Here is the question. Which of these 11 films that contain arsenic has an electron affinity of 3.79 eV, within 0.03 eV? We calculate the electron affinity one candidate at a time, with PBE in SIESTA 5.4.2. Here is the band gap of each candidate. We know these from earlier calculations.

```
candidate          crystal structure    film  band gap (eV)
AlGa2SbAs2(100)                I-4m2   8.4 Å          0.887
AlIn2Sb2As(11-20)               P3m1   9.0 Å          0.999
GaInSbAs(11-20)                 P3m1   4.4 Å          1.542
LiBeAs(100)                   P4/nmm   5.6 Å          0.483
Ga2SbAs(11-20)                  P3m1   4.2 Å          1.594
GaIn3As4(11-20)                  R3m   6.5 Å          0.557
Ga5InAs3P3(10-10)               P31m  12.0 Å          1.326
AlIn2SbAs2(11-20)               P3m1   6.6 Å          0.545
AlGa5As6(010)                     Cm  12.2 Å          1.057
AlInAsP(11-20)                   R3m   4.1 Å          2.019
Ga3AsPN(11-20)                  P3m1   5.6 Å          0.785
```

For films that contain arsenic, a larger band gap mostly goes with a smaller electron affinity. That is what earlier results show. So it guides which candidate we pick.

1. We start with GaInSbAs(11-20). The result is 3.54 eV.
2. We fell short. So we pick AlIn2Sb2As(11-20), which has a smaller band gap of 0.999 eV. The result is 3.67 eV.
3. A linear estimate from the last two points says the band gap should be about 0.498 eV. The closest remaining candidate is LiBeAs(100), with 0.483 eV. Its result is 3.77 eV.

That is close enough to the target. This crystal is the one, and it took three runs to find.